The target is a volume per atom of 22.99 Å³ for Si (diamond), with a tolerance of 0.20 Å³. The setting varied is share of Si replaced by Ge, and each point is calculated with PET-OMat-S in UPET. Calculations are available only at 0, 12.5, 50, 75 and 100 %.

At 0 %, the first calculation yields 20.42 Å³. Since the first run, at the extreme setting, came out too low, the search can only move in one direction. 12.5 % comes next and gives 20.76 Å³.

The last two runs, joined by a straight line, point to about 94 %. At 100 %, the nearest setting available, the result is 23.99 Å³. By a linear estimate, the target lies at about 73 %. The next run uses 75 %, the nearest available, and gives 22.87 Å³. With 22.87 Å³ at 75 %, the target of 22.99 Å³ is reached in four runs.